### Finding the share of Te replaced by Se that gives Te (P3_221) the wanted density

Using PBE+D3(BJ) in VASP, we search for the share of Te replaced by Se that gives Te (P3_221) a density of 5.37 g/cm³, within 0.06 g/cm³. The settings available for the runs were 0, 16.7, 50, 91.7 and 100 %, and no others.

The first run, at 0 %, gives 6.61 g/cm³. With the first run at an extreme setting and its value too high, every remaining setting lies on one side of it. Of these, we take 16.7 % next, and it gives 6.45 g/cm³. The direction was right, the step too small. At 91.7 %, further on, the result is 5.52 g/cm³. We are closer, but not there yet, so we continue in the same direction to 100 %, which gives 5.37 g/cm³. This run, at 100 %, gives 5.37 g/cm³ and meets the target, so we stop after four runs.